The aim was to find the strain along [010] under uniaxial stress for which the density of Ga3InAs3P (Pmm2) equals 4.969 g/cm³ within 0.008 g/cm³. All runs used PBE in ABINIT. Calculations are available only at the following settings: -3, -1.5, 0, +1.5 and +3 %.

The first run, at 0 %, gives 4.930 g/cm³.

Because stretching a crystal usually lowers its density, a value that is too low indicates on which side the target lies. The next run was therefore made at −1.5 % and yielded 4.971 g/cm³.

With the target of 4.969 g/cm³ reproduced within the tolerance, the search is complete.